# Target mean nearest-neighbour distance among crystals that contain rhodium

Candidates are taken from 12 crystals that contain rhodium and calculated one by one with VASP 6.6.1 at the AM05 level, until one has a mean nearest-neighbour distance within 0.009 Å of 2.533 Å. Mean atomic mass is already known for each candidate:

| candidate | mean atomic mass (u) |
|---|---|
| InRh2Ge3 (Fmm2) | 90 |
| RhGe (zinc blende) | 88 |
| RhBi (NiAs type) | 156 |
| In2Rh (P4/mmm) | 111 |
| Al4CuRh (I422) | 46 |
| InCuAgRh (Pmmm) | 97 |
| RhRu (C2) | 102 |
| Ta6RhIr (Pm-3) | 173 |
| Al6Ni2PtRh3 (P4mm) | 65 |
| BaRh2As2 (I4/mmm) | 99 |
| NbRh (P4/mmm) | 98 |
| RhW (Pmma) | 143 |

In earlier results for crystals that contain rhodium, mean atomic mass and mean nearest-neighbour distance mostly rise together: a higher mean atomic mass means a larger mean nearest-neighbour distance. This informs which candidate is tried.

The first candidate is In2Rh. Its mean nearest-neighbour distance is 2.728 Å. This is too high, so a crystal with a lower mean atomic mass is next: Al4CuRh, with 46 u. It gives 2.535 Å. Search complete: this crystal meets 2.533 Å.